Which of these 15 crystals of three elements has a mean nearest-neighbour distance of 2.39 Å, within 0.03 Å? To answer that, the candidates were calculated one at a time with MS2 in VASP. For each candidate, the mean atomic mass is already known, as listed below.

| candidate | structure | mean atomic mass (u) |
|---|---|---|
| SrMg2N2 | P-3m1 | 33 |
| InCu6Sn | Fm-3m | 77 |
| NbInO4 | P2/c | 45 |
| SrPd2Sb2 | I4/mmm | 109 |
| LaFe4P12 | Im-3 | 43 |
| TiNbH4 | P4/mmm | 24 |
| Hg2SeS | P-4m2 | 128 |
| Co3Ni2Si10 | Immm | 38 |
| BaWO3 | cubic perovskite | 74 |
| AlBN2 | R3m | 16 |
| CaAs2C | R-3m | 50 |
| KNbO3 | Amm2 | 36 |
| Cd3Hg2Se5 | I-4m2 | 113 |
| CrMo2N3 | R32 | 48 |
| Hf2SN | P4/mmm | 101 |

A helpful pattern from earlier work on crystals of three elements is that those with a higher mean atomic mass mostly have a larger mean nearest-neighbour distance. We can use that to decide which candidate to try.

For the first run I took KNbO3, and the result is 2.10 Å. This is less than the target, which points toward a higher mean atomic mass. BaWO3, with 74 u, gives 2.18 Å. That is too low, so the next candidate should have a higher mean atomic mass: Hf2SN, with a mean atomic mass of 101 u. It gives 2.41 Å. That is close enough to 2.39 Å, so the search stops with this crystal.